### Finding the strain along [111] under uniaxial stress that gives BaZrO3 (cubic perovskite) a chosen uniaxial stress

At which strain along [111] under uniaxial stress does the uniaxial stress of BaZrO3 (cubic perovskite) reach 1.76 GPa, within 0.40 GPa? Calculations with MACE-MPA-0 in MACE 0.3.16 answer this. Runs can only be done at -2, -1, +1 and +2 %.

The search starts at -1 %. The result is -1.99 GPa.
The current result is too low, and more stretching needs more tensile stress. The search therefore continues with +1 %, which gives 1.91 GPa.
That meets the target within the tolerance, so the search finishes with two runs.
An interpolation between the runs puts exactly 1.76 GPa at about +0.92 %.